Pressure needed for a target lattice parameter a of La2AlRuO6 (P4/mmm)

The question is at which pressure the lattice parameter a of La2AlRuO6 (P4/mmm) comes to 5.368 Å, within 0.006 Å. The runs use LDA in Quantum ESPRESSO 7.5. Only the settings 0, 4, 8, 12 and 16 GPa can be computed.

The first run, at 0 GPa, gives 5.430 Å. The value so far is too high. Since pressure usually shortens the lattice parameters, the next setting is 4 GPa. It gives 5.397 Å. From the last two runs, a straight line puts the target at about 7.5 GPa. At 8 GPa, the closest setting, the run gives 5.367 Å. This lies within the tolerance. The search is complete after three runs.